At what strain along [0001] under uniaxial stress does the volume per atom of Cu2TeSe (P-6m2) reach 18.691 Å³, to within 0.007 Å³? We answer this with calculations using r2SCAN in the unnamed code. Only the settings -1.6, -0.8, 0, +0.8 and +1.6 % are open to calculation, and no values in between can be tried.

Our first calculation is made at −1.6 %. It gives 18.657 Å³. So far the value is too low. Physics gives a clear hint here: stretching a crystal usually gives it more volume. Following that hint, we move to −0.8 % and obtain 18.693 Å³. That is close enough to the target of 18.691 Å³, so we stop. For exactly 18.691 Å³, interpolation between the runs suggests a setting of about −0.844 %.